Biaxial strain in the (110) plane as a means of setting the volume per atom of Sr3HfTi2O9 (P4/mmm)

The question addressed here is what biaxial strain in the (110) plane gives Sr3HfTi2O9 (P4/mmm) a volume per atom of 12.800 Å³, allowing a deviation of 0.030 Å³. It is answered by calculations with r2SCAN in VASP. Only the following settings can be computed: -1.6, -0.8, 0, +0.8 and +1.6 %.

The search begins at 0 %, where the result is 12.648 Å³. So far the value is too low. It is known that stretching a crystal usually gives it more volume. The search therefore continues with +1.6 %, and the result is 12.924 Å³. The last two runs, joined by a straight line, point to approximately +0.88 %. At +0.8 %, the closest available setting, the value is 12.785 Å³. This value meets the target within the tolerance, and the search is therefore complete.

The table below lists each run described above, in the sequence in which it was performed.

```
strain (%)  volume per atom (Å³)
0                         12.648
1.6                       12.924
0.8                       12.785
```